## Setting the transverse strain of SrC2 (I4/mmm) by adjusting the strain along [110] under uniaxial stress

We want the strain along [110] under uniaxial stress at which SrC2 (I4/mmm) has a transverse strain of −0.12 %, give or take 0.03 %, and find it with r2SCAN in VASP 6.6.1. Any answer must be taken from the settings that can actually be run, which are -2, -1, +1 and +2 %.

The search begins with a run at −2 %, giving 0.26 %. So far the result is too high, and we know that a crystal that is stretched in one direction usually shrinks across it. That points to −1 % as the next setting. It gives 0.13 %. A straight line through the last two runs reaches the target at about +0.9 %. The nearest available setting is +1 %, which gives −0.12 %. This meets the target of −0.12 % within the tolerance, so no further runs are needed.